### Strain along [010] under uniaxial stress as a control on the effective hole mass of SrSnO3 (Pnma)

We ask at which strain along [010] under uniaxial stress the effective hole mass of SrSnO3 (Pnma) reaches 2.071 mₑ, within 0.006 mₑ, and answer with PBE calculations in Quantum ESPRESSO 7.5. The answer has to come from a fixed set of settings, because runs are possible only at -1, 0, +1 and +2 %.

The first run, at +2 %, gives 2.132 mₑ. Our first choice is the setting at one end of the range, and the result is too high. Only one side is left to search. We continue with 0 %, which gives 2.032 mₑ. If we draw a straight line through the last two results, it hits the target near +0.8 %. At +1 %, the nearest setting, we obtain 2.071 mₑ. We are now within the tolerance, so no further run is needed. The search takes three runs in total.